The question here is the thickness of a hydrogen-capped film with (110) faces at which the ionisation energy of SiGe (zinc blende) comes to 4.77 eV, within 0.03 eV. It is answered by calculations with rSCAN in GPAW 26.7.0. Calculations can be done at 3.9, 5.9, 7.8 and 9.8 Å and at no other setting.

Starting at 9.8 Å, the result is 4.70 eV.

A value that is too low at the outermost setting leaves a single direction open. The search therefore continues with 7.8 Å and obtains 4.77 eV.

With this value the target of 4.77 eV is met, and no further run is needed.